The task was to find, by calculation with PBEsol in SIESTA, the biaxial strain in the (10-10) plane at which MgHgSe2 (R3m) has a strain normal to the plane of 1.1 % within 0.2 %. Keep in mind that we can run it at -2, -1, +1 and +2 %, and at no other setting.

At +2 %, the first calculation gave -2.2 %. Up to now the value is too low. It is known that a crystal that is stretched in a plane usually gets thinner across it. Following that, the search moves on to -1 %, where the result is 1.1 %. With 1.1 % at -1 %, the target is met. In all, this took two runs.